# Search for a target effective hole mass among crystals of two elements

Which of 10 crystals of two elements has an effective hole mass of 0.137 mₑ, within 0.020 mₑ? The effective hole mass is calculated with PBE in FLEUR MaX-R8.1, one candidate at a time. All calculations start from structures relaxed with r2SCAN. The table below lists the band gap of each candidate from earlier calculations.

| candidate | structure | band gap (eV) |
|---|---|---|
| GaAs | zinc blende | 0.48 |
| GaN | zinc blende | 1.77 |
| AlP | zinc blende | 1.60 |
| HfO2 | fluorite | 3.83 |
| SrO | rock salt | 3.32 |
| CuI | zinc blende | 1.18 |
| BeTe | zinc blende | 2.02 |
| AlAs | zinc blende | 1.46 |
| AlSb | zinc blende | 1.24 |
| CdTe | zinc blende | 0.66 |

Among crystals of two elements, a larger band gap has mostly gone with a larger effective hole mass in earlier results, and the search uses this as a guide. For the first candidate, AlP, the effective hole mass comes out as 0.352 mₑ. The result exceeds the target. The next candidate therefore has a smaller band gap: CdTe (0.66 eV), which gives 0.145 mₑ. This crystal meets the target of 0.137 mₑ within the tolerance, and the search stops.